The task is to find the pressure giving WMoS4 (P-6m2) a volume per atom of 16.91 Å³, to within 0.02 Å³. Runs are done with PBE+D3(BJ) in VASP. Calculations can be run at 0, 0.5, 1 and 1.5 GPa and at no other settings.

Starting at 0 GPa gives 17.34 Å³.

So far the result is too high, and pressure lowers the volume per atom. The search therefore moves to 1 GPa, giving 17.03 Å³.

A linear estimate from the last two runs puts the target near 1.39 GPa. We run at 1.5 GPa, the closest available setting, and get 16.90 Å³.

The result meets the target of 16.91 Å³ within tolerance, and the search is complete.